**Screening of crystals of space group P2/m that contain carbon for a target formation energy**

From a set of 13 crystals of space group P2/m that contain carbon, a crystal with a formation energy of -0.84 eV/atom, within 0.05 eV/atom, is to be found by successive PET-MAD-S 1.6 calculations with UPET 0.3.1.

Earlier calculations provide the mean nearest-neighbour distance of every candidate, and these values are collected below.

| candidate | mean nearest-neighbour distance (Å) |
|---|---|
| Ta2W2CN | 2.138 |
| Ta2WMoCN | 2.132 |
| ZrTi2MoC4 | 2.188 |
| AlAgB4C4 | 1.685 |
| Nb6CN5 | 2.177 |
| InAgB4C4 | 1.742 |
| V6CN5 | 2.021 |
| Zr3Hf3CN5 | 2.265 |
| GaAgB4C4 | 1.693 |
| ZrTa2Mo3C6 | 2.181 |
| Ti2NbMoC4 | 2.175 |
| TiTaNb2C4 | 2.207 |
| TaNbC2 | 2.226 |

For crystals of space group P2/m that contain carbon, it is known from earlier results that the formation energy is mostly lower where the mean nearest-neighbour distance is larger. This relation is applied when candidates are chosen.

Ta2WMoCN is calculated first and gives -0.51 eV/atom. The value exceeds the target, so a candidate with a larger mean nearest-neighbour distance is chosen. For Zr3Hf3CN5 (2.265 Å), -1.85 eV/atom is obtained. From a straight line through the two most recent results, a mean nearest-neighbour distance of about 2.165 Å is expected to meet the target. Ti2NbMoC4 (2.175 Å) comes closest among those left and gives -0.72 eV/atom. Taking a straight line through the preceding two results, a mean nearest-neighbour distance near 2.185 Å is predicted. Among the remaining crystals, ZrTi2MoC4 (2.188 Å) is nearest and yields -0.77 eV/atom. As the result is too high, TiTaNb2C4 is calculated next, its mean nearest-neighbour distance of 2.207 Å being larger. It yields -0.82 eV/atom. This crystal is therefore the one sought, and the search was ended after five runs.